## Dependence of the density of InCuSe2 (P-4m2) on biaxial strain in the (001) plane

The biaxial strain in the (001) plane at which InCuSe2 (P-4m2) attains a density of 5.715 g/cm³, within 0.007 g/cm³, is sought through calculations with WC in GPAW. The computed data cover only the settings -2, -1, 0, +1 and +2 %.

The first run, at 0 %, gives 5.780 g/cm³. It is known that stretching a crystal usually lowers its density. As the value obtained so far is too high, +1 % is chosen next and yields 5.746 g/cm³. A straight line through the last two runs reaches the target at about +1.9 %, and the nearest available setting, +2 %, gives 5.714 g/cm³. The target of 5.715 g/cm³ is thus met within the tolerance.